The task is to find, among 12 crystals of space group Immm, a crystal whose formation energy is −0.693 eV/atom, allowing a deviation of 0.090 eV/atom. We calculate the candidates one after another with PBE in VASP. The table below gives the mean atomic mass of each candidate, which is known in advance.

| candidate | mean atomic mass (u) |
|---|---|
| Zr3C2N | 52 |
| ErFe10Mo2 | 71 |
| Dy6Co2Sn | 135 |
| Sm3Fe4Si4 | 72 |
| Y5Co4Si6 | 57 |
| Sc5Ni4Si4Ge2 | 48 |
| Ti5C2N3 | 31 |
| YIn2N3 | 60 |
| PrTbFe2Si4 | 65 |
| TiSi3O8 | 22 |
| Sr2MnO3 | 46 |
| TmV2Fe10 | 64 |

Earlier results for crystals of space group Immm show that those with a higher mean atomic mass mostly have a higher formation energy. We use this trend to guide our choice.

The first candidate is TmV2Fe10, with a calculated formation energy of −0.084 eV/atom.

The result lies above the target. We therefore turn to Sr2MnO3, which has a lower mean atomic mass of 46 u, and obtain −2.377 eV/atom.

The last two results define a straight line, which reaches the target at a mean atomic mass of approximately 59 u. The remaining candidate nearest to this is YIn2N3, with 60 u, and it gives −0.376 eV/atom.

A straight line through the last two results places the target at a mean atomic mass of about 58 u. Of the remaining candidates, Y5Co4Si6 comes nearest, with 57 u, and it gives −0.728 eV/atom.

This is the crystal we were looking for, and the search ends here after four runs.